**Finding a target minimum direct gap among crystals that contain tellurium**

The task is to find, among 9 crystals that contain tellurium, a crystal with a minimum direct gap of 1.108 eV, within 0.020 eV. Candidates are calculated one after another with rVV10 in the unnamed code. Earlier calculations give the volume per atom for each candidate, as shown below.

```
candidate          volume per atom (Å³)
Pb4TeSeSO (Pm)                   29.994
ZnPbTeSe (R3m)                   33.125
ScBiSb2Te6 (Cm)                  33.966
MoTe2 (P-6m2)                    27.346
Ge6Sn2Te3Se5 (Pm)                27.844
WMoTeS3 (P2_1/m)                 20.738
MoTe2 (P6_3mc)                   26.843
W3MoTeSe7 (Cm)                   22.064
GaAsP2Te6 (R3)                   31.197
```

Among crystals that contain tellurium, a larger volume per atom has mostly been found together with a smaller minimum direct gap in earlier results. The search makes use of this.

The first candidate is Ge6Sn2Te3Se5, and its minimum direct gap comes out as 0.588 eV.

This is too low, so a crystal with a smaller volume per atom is chosen next: WMoTeS3, with a volume per atom of 20.738 Å³. It gives 1.118 eV.

The result falls within the tolerance, and the search among the crystals stops here after two runs.